# Search over pressure for a target volume per atom in Cd3HgTe4 (P-43m)

For Cd3HgTe4 (P-43m), we look for the pressure that gives a volume per atom of 30.1 Å³ within 0.2 Å³, using PBEsol calculations in ABINIT 10.8.3. The setup permits runs at 0, 2, 4 and 8 GPa. No intermediate or further settings enter the calculation.

The first run, at 0 GPa, gives 34.4 Å³.

The current value is too high. Since pressure lowers the volume per atom, the search moves to 2 GPa, which gives 32.9 Å³.

A straight line through the two latest runs points to about 5.7 GPa. The closest available setting, 4 GPa, returns 31.8 Å³.

A straight line through the last two runs reaches the target at about 7.1 GPa. The nearest available setting is 8 GPa, and it gives 30.0 Å³.

The value falls within the tolerance. We stop the search.

All runs from this protocol appear below, in the order we carry them out.

\begin{tabular}{lr}
\hline
pressure (GPa) & volume per atom (Å³) \\
\hline
0 & 34.4 \\
2 & 32.9 \\
4 & 31.8 \\
8 & 30.0 \\
\hline
\end{tabular}